## The volume per atom of NaZnSb (P4/nmm) as a function of the biaxial strain in the (001) plane

In this section I look for the biaxial strain in the (001) plane that brings the volume per atom of NaZnSb (P4/nmm) to 24.9 Å³, within 0.1 Å³, with calculations done in MACE 0.3.16 at the MACE-MPA-0 level. Only the settings -1.5, 0, +1.5 and +3 % were available for the runs.

Starting at +3 %, the calculation returns 26.3 Å³. Physics gives a clear hint here: stretching a crystal usually gives it more volume. With the value too high, the next setting to try was 0 %, and it produced 25.3 Å³. From a linear estimate based on the last two runs, the target should be reached at about −1.2 %. Running at the nearest available setting, −1.5 %, gives 24.9 Å³. That is within the tolerance, so this run concluded the search.